### Finding a crystal with a target degree of spin polarisation near the Fermi level among crystals that contain chromium

Among 9 crystals that contain chromium, the goal is a degree of spin polarisation near the Fermi level of 101 %, within 4 %. Candidates are calculated individually with TPSS using VASP. For the structures themselves, a relaxation with PBE was done first, and these calculations start from it. As a guide, the mean atomic mass of all candidates is listed here.

| candidate | mean atomic mass (u) |
|---|---|
| Mn3CrO6 (R3) | 31.3 |
| Ti4Cr2CN (P-3m1) | 40.2 |
| Cr3In2Fe3 (P-6m2) | 69.1 |
| Hf2CrN3 (I4/mmm) | 75.2 |
| Cr3Fe3Sn2 (P-6m2) | 70.1 |
| Lu2VCrO6 (P4/mmm) | 54.9 |
| Cr3Fe3Ge2 (P-6m2) | 58.6 |
| La2VCrO6 (P4/mmm) | 47.7 |
| Sr2TiCrO6 (P4/mmm) | 37.1 |

Earlier results show that, for crystals that contain chromium, those with a higher mean atomic mass mostly have a lower degree of spin polarisation near the Fermi level. The choice of candidates follows this. The first candidate, La2VCrO6, gives 72 %. Since the result is too low, I moved to a crystal with a lower mean atomic mass, namely Ti4Cr2CN (40.2 u), which gives 8 %. Against the trend, Ti4Cr2CN ends up further from the target. That means the mean atomic mass does not account for everything. Since the result is too low, I moved to a crystal with a lower mean atomic mass, namely Mn3CrO6 (31.3 u), which gives 100 %. With 100 %, Mn3CrO6 is within tolerance, and the search stops after three runs.